## Which of the crystals that contain hafnium has the wanted band gap

This search goes through 11 crystals that contain hafnium to find a band gap of 2.78 eV, within 0.10 eV. We calculate the band gap with LDA in SIESTA 5.4.2 for one crystal at a time. Before these calculations, the crystal structures were relaxed with PBEsol.

Each candidate comes with a known mean atomic mass, as listed below:

```
candidate   structure  mean atomic mass (u)
SrHfTiPbO6       Pmmm                 61.72
ZrHf2TiO8       P-42m                 52.01
Zr3HfO8          R-3m                 48.35
BaSrZrHfO6   P4_2/mmc                 59.07
Zr2Hf2C3N        R-3m                 73.68
HfTi3O8            Cm                 37.51
Mg2ZrHfO6      P4/mmm                 41.43
Hf3As2           C2/m                137.06
BaSrHfTiO6     P4/nmm                 54.73
Hf4SiGeN8        C2/m                 66.20
HfVSiGe            Cm                 82.54
```

Among crystals that contain hafnium, a higher mean atomic mass mostly goes with a smaller band gap, as earlier results show. The search uses this to choose its candidates.

1. We begin with HfVSiGe and obtain 0.00 eV.
2. This is too low, so the next candidate has a lower mean atomic mass: HfTi3O8, with 37.51 u. It gives 2.79 eV.

This crystal is therefore the one the search looks for.